Which of these 12 crystals that contain vanadium reaches a basal-plane Drude plasma energy of 4.0 eV, within 0.1 eV? Candidates are calculated singly with PBEsol in the unnamed code. Start from Fermi velocity, known for each candidate from earlier calculations.

```
candidate	mean Fermi velocity (×10⁵ m/s)
V2W (I4/mmm)	4.3
VWN (R3m)	3.5
ZrVSi2 (P4/mmm)	2.9
TiVC (R3m)	2.8
NbV3 (P4/mmm)	3.5
VWPC (R3m)	3.5
VB2 (P6/mmm)	5.0
VMoSiC (P3m1)	2.5
VAlC2 (R-3m)	5.3
NbVPC (R3m)	3.5
V2GaC (R-3m)	3.2
VS (WC type)	3.6
```

Use the trend found earlier for crystals that contain vanadium: a higher Fermi velocity mostly means a higher basal-plane Drude plasma energy.

The search begins with VB2, giving 5.9 eV. The result is above the target, so we move to a lower Fermi velocity and take VS, at 3.6 ×10⁵ m/s. Result: 4.3 eV. A linear estimate places the target at about 3.3 ×10⁵ m/s in Fermi velocity. Of the remaining crystals, V2GaC (3.2 ×10⁵ m/s) is nearest. Result: 4.0 eV. Its value matches 4.0 eV within the tolerance, so this is the crystal looked for.